# Finding a crystal with a chosen density of states near the Fermi level among crystals with the Heusler structure that contain molybdenum

Among 15 crystals with the Heusler structure that contain molybdenum, one with a density of states near the Fermi level of 0.441 states/eV per atom (tolerance 0.040 states/eV per atom) is sought. Candidates are calculated one after the other with PBEsol in GPAW. The following table lists the candidates together with their known mean atomic mass.

| candidate | mean atomic mass (u) |
|---|---|
| AlFe2Mo | 58.7 |
| MnMo2Si | 68.7 |
| TaWMo2 | 139.2 |
| Ti2AlMo | 54.7 |
| AlRu2Mo | 81.3 |
| Co2MoSi | 60.5 |
| TaNbMo2 | 116.4 |
| TiNbMo2 | 83.2 |
| NbRuMo2 | 96.5 |
| Ta2OsMo | 162.0 |
| TiAlMo2 | 66.7 |
| AlOs2Mo | 125.8 |
| Ni2CuMo | 69.2 |
| NbWMo2 | 117.2 |
| CoW2Mo | 130.6 |

Since earlier results for crystals with the Heusler structure that contain molybdenum show that a higher mean atomic mass mostly goes with a lower density of states near the Fermi level, the mean atomic mass serves as a guide in this search. For Co2MoSi, the first crystal calculated, the result is 1.676 states/eV per atom. The result lies above the target. We therefore move to a higher mean atomic mass and calculate TaWMo2 (139.2 u), which yields 0.453 states/eV per atom. This is the crystal that was looked for, so the search ends here.